Our goal here is a minimum direct gap of 4.91 eV for BaTiO3 (R3m), within 0.03 eV. We vary the strain along [0001] under uniaxial stress and calculate each setting with PBE0 in VASP. The structures we start from come out of an earlier relaxation with PBEsol, not with the method used here. Here the calculations cover -4.5, -3, -1.5 and 0 % and no other settings.

At -4.5 %, our first calculation gives 4.21 eV. Starting at an end of the range, we get a value that is too low. That leaves one direction to search in. -3 % comes next and gives 4.47 eV. We take a linear estimate through the last two runs: about -0.5 %. The nearest available setting, 0 %, gives 4.89 eV. We now hit 4.91 eV within the tolerance, which finishes the search after three runs.

Below, the runs appear in the order we made them, each one as described above.

```
strain (%)  minimum direct gap (eV)
-4.5                           4.21
-3                             4.47
0                              4.89
```